Which of 13 crystals of space group Imm2 reaches a band gap of 1.04 eV, within 0.06 eV? To answer this, the band gap is calculated with PBE in PySCF 2.15.1, one candidate after another. The table below lists the candidates together with their mean atomic mass, which is already known.

| candidate | mean atomic mass (u) |
|---|---|
| Nb2AsP | 72.9 |
| Al3Sb2As | 66.6 |
| Ta2AsP | 116.9 |
| SnPb4TeSeS3 | 125.0 |
| Cs2SnI4Br2 | 116.9 |
| SnPb4SeS4 | 115.5 |
| BaTiSnPbO6 | 60.7 |
| SnPb4Te3SeS | 144.1 |
| Cd3TeSeS | 96.0 |
| B3SbAs2 | 50.7 |
| Al3AsP2 | 36.3 |
| AlB4Sb2As3 | 53.9 |
| SnPb4Te4Se | 153.7 |

The choice of candidates is guided by earlier results for crystals of space group Imm2, in which the band gap is mostly smaller where the mean atomic mass is higher.

The first candidate is Cd3TeSeS, and its band gap is calculated to be 0.44 eV. With the value too low, the next choice is BaTiSnPbO6, which has a lower mean atomic mass of 60.7 u and gives 2.33 eV. A linear estimate from the two latest results gives a mean atomic mass of about 84.8 u for the target, and Nb2AsP, which at 72.9 u comes nearest among the remaining crystals, gives 0.00 eV. A straight line through the last two results puts the target at a mean atomic mass of about 67.5 u. Among the remaining candidates, Al3Sb2As comes nearest, with 66.6 u, and it gives 1.06 eV. This crystal thus meets the target of 1.04 eV, which concludes the search.